**Finding a crystal with a chosen maximum zone-centre phonon frequency without LO shift among crystals of space group P3m1**

Which of 9 crystals of space group P3m1 has a maximum zone-centre phonon frequency without LO shift of 398 cm⁻¹, within 20 cm⁻¹? The maximum zone-centre phonon frequency without LO shift is calculated with PET-MAD-S 1.6 in UPET 0.3.1, one candidate at a time. From earlier calculations, the candidates have the following values of bulk modulus.

```
candidate    bulk modulus (GPa)
Al2In4PN5                 132.9
Al3In3PN5                 142.2
ZrTaNb4N6                 244.2
Mg4TeS3                    50.5
Zn3Te2Se                   50.3
NbGaN2                    213.9
Mg2Zn4Se3S3                60.9
SiPb3                      37.8
Zn5CdTe5S                  47.7
```

Earlier results for crystals of space group P3m1 show that those with a higher bulk modulus mostly have a higher maximum zone-centre phonon frequency without LO shift. This guides the choice of candidates.

For the first candidate, SiPb3, the maximum zone-centre phonon frequency without LO shift is found to be 282 cm⁻¹.

This is too low, so a crystal with a higher bulk modulus is taken next: Mg2Zn4Se3S3, whose bulk modulus is 60.9 GPa. It gives 389 cm⁻¹.

This lies within the tolerance of the target, and the crystal is the one looked for. The search ends after two runs.